We search for the pressure that brings the mean nearest-neighbour distance of In2GeS4 (I-4m2) to 2.544 Å within 0.002 Å, using PBEsol in GPAW 26.7.0. We can run calculations only at 0, 2, 4 and 8 GPa.

A first calculation at 8 GPa returns 2.515 Å.
The current result is too low, and pressure usually brings the atoms closer together. The search therefore tries 4 GPa next and obtains 2.533 Å.
From the last two runs, a linear estimate gives about 1.6 GPa. The closest setting is 2 GPa, and it gives 2.543 Å.
That meets the target of 2.544 Å within the tolerance, and the search stops.